We look among 10 crystals of space group P4/nmm for one with a density of 17.7 g/cm³, within 0.1 g/cm³. Each candidate is calculated separately with MACE-MPA-0 in MACE. For each candidate we already have the mean atomic mass, which is shown here.

```
candidate	mean atomic mass (u)
GdSeS	89
NaMgAs	41
CaMnBi2	128
NbMo	94
BaSrZrHfO6	59
SmAuSi	125
TiAg	78
In2SbAs	107
LaNbAlPbO6	56
TaW	182
```

In earlier work on crystals of space group P4/nmm, crystals with a higher mean atomic mass mostly had a higher density. We rely on this trend, within crystals of space group P4/nmm, to pick the next candidate.

We start with LaNbAlPbO6 and obtain 7.4 g/cm³.

The result is below target, so TaW, with a higher mean atomic mass of 182 u, is next. It gives 17.7 g/cm³.

That makes it the crystal we set out to find.